# Finding the strain along [0001] under uniaxial stress that gives ScAlGa2O6 (R3) the wanted uniaxial stress

I want to know at which strain along [0001] under uniaxial stress the uniaxial stress of ScAlGa2O6 (R3) comes to 6.6 GPa, within 0.6 GPa. To find out, I run PBEsol calculations in VASP 6.6.1. I can only run the calculation at the following settings: -2.4, -1.2, +1.2 and +2.4 %.

The first run, at -1.2 %, gives -3.1 GPa. My result is too low at this point. Since more stretching needs more tensile stress, the next setting should be +2.4 %. It gives 6.2 GPa. The result is close enough to the target, so I end the search after two runs.